### Lattice parameter c of MoP (WC type) as a function of pressure

This section describes a search for the pressure that brings the lattice parameter c of MoP (WC type) to 3.201 Å, within a tolerance of 0.001 Å. All runs used PBE in CP2K 2026.2. Only the settings 0, 2.5, 5 and 10 GPa are accessible in these calculations.

Starting at 10 GPa, we obtain 3.175 Å. Our value is too low. We know that pressure usually shortens the lattice parameters, so the next setting to try is 2.5 GPa, and it yields 3.194 Å. A straight line through the last two runs reaches the target at about -0.3 GPa. The nearest available setting is 0 GPa, which gives 3.201 Å. The result falls within the tolerance, which completes the search after three runs.

The table below lists all runs described above, in the order in which they were carried out.

```json
[
  {"pressure (GPa)": 10, "c (Å)": 3.175},
  {"pressure (GPa)": 2.5, "c (Å)": 3.194},
  {"pressure (GPa)": 0, "c (Å)": 3.201}
]
```